Strain along [010] under uniaxial stress needed for a given volume per atom in Sb2Se3 (Pnma)

Target: a volume per atom of 26.608 Å³ ± 0.010 Å³ for Sb2Se3 (Pnma). Setting varied: strain along [010] under uniaxial stress. Method: PBE+D3(BJ), run in VASP. The accessible settings are limited to 0, +1, +2 and +3 %.

First run: 0 %, giving 26.366 Å³. The result so far is too low. As stretching a crystal usually gives it more volume, the search moves to +2 %, which yields 26.530 Å³. By a straight line through the last two points, the target lies at about +3.0 %. +3 % is nearest and gives 26.606 Å³. That is within the tolerance. The search stops here, after three runs.